The goal is a mean nearest-neighbour distance of 2.08 Å for BeS (zinc blende), within 0.01 Å. We look for the pressure that gives it. The runs use PBEsol in GPAW 26.7.0. Nothing between the listed points is computed. The available settings are 0, 3, 6, 9 and 12 GPa.

First try: 0 GPa. That gives 2.10 Å. The value came out too high. What we know is that pressure usually brings the atoms closer together. So 3 GPa is the sensible next step. It gives 2.08 Å. This is close enough to 2.08 Å. We are done, after two runs.